**Finding the biaxial strain in the (0001) plane that gives PbI2 (CdI2 type) a chosen effective hole mass**

For PbI2 (CdI2 type), which biaxial strain in the (0001) plane gives an effective hole mass of 0.62 mₑ, within 0.01 mₑ? We answer this with calculations in VASP, using PBE+D3(BJ). Calculations can be run only at the following settings: -3.6, -2.4, -1.2 and 0 %.

Starting at 0 %, we obtain 0.70 mₑ.

With the first setting already at the limit of the range and its result too high, every remaining candidate lies on one side. Next in line is -1.2 %, with a result of 0.66 mₑ.

Drawing a straight line through the last two results, we expect the target at about -2.4 %. The nearest setting we can use is -2.4 %. It gives 0.64 mₑ.

A straight line through the last two runs reaches the target at about -3.6 %. The nearest available setting is -3.6 %, which gives 0.61 mₑ.

Since this is close enough to 0.62 mₑ, the search ends at this point.